## Pressure required for a given lattice parameter a of SrZrAl2O6 (I-42m)

Calculations with PBEsol in Quantum ESPRESSO determine which pressure brings the lattice parameter a of SrZrAl2O6 (I-42m) to 5.143 Å, within 0.005 Å. For this search, runs are limited to 0, 2.5, 5 and 10 GPa.

At 0 GPa, the first calculation yields 5.194 Å. So far the result is too high. It is known that pressure usually shortens the lattice parameters. The next setting is therefore 2.5 GPa, and it yields 5.167 Å. A straight line through the last two runs reaches the target at about 4.7 GPa. The nearest available setting is 5 GPa, which gives 5.143 Å. With this result inside the tolerance of the target, the search is complete.